Which of 12 crystals of three elements has a volume per atom of 18.7 Å³, within 0.5 Å³? To find out, the volume per atom is calculated with PBE in VASP for one candidate at a time.

The following table gives the mean atomic mass, known already, for all candidates.

| candidate | structure | mean atomic mass (u) |
|---|---|---|
| NaTaO | P-6m2 | 73.3 |
| ZrNbP2 | P6/mmm | 61.5 |
| Ta3B2N | P6mm | 96.4 |
| Mg2Ti3O3 | Pm-3m | 30.0 |
| SrGaI3 | cubic perovskite | 107.6 |
| LaTiH3 | Amm2 | 38.0 |
| WCl4F2 | I422 | 51.9 |
| YTaP2 | P-3m1 | 83.0 |
| TiCuCl2 | P-3m1 | 45.6 |
| Sn2SeS3 | P-3m1 | 68.8 |
| B4As3N | Cm | 35.3 |
| ZrSn2S3 | R-3m | 70.8 |

Within crystals of three elements, earlier results show the volume per atom mostly rising as the mean atomic mass does, so that a higher mean atomic mass points to a larger volume per atom. This guides the selection.

For Sn2SeS3, the first candidate, the calculation gives 22.5 Å³. Since the value exceeds the target, the search moves to WCl4F2, whose mean atomic mass of 51.9 u is lower. Its result is 16.1 Å³. According to a straight line through the two most recent results, the target corresponds to a mean atomic mass of about 58.8 u. Of the crystals not yet calculated, ZrNbP2, with 61.5 u, lies nearest, and it gives 22.3 Å³. In this case the search yields no crystal that meets the requirement. According to the calculations and the rule that directed the choice of candidates, the mean atomic mass sought lies between 51.9 u and 61.5 u. None of the untried crystals has a value there. The closest of the results, 16.1 Å³, was obtained for WCl4F2 in the course of three runs.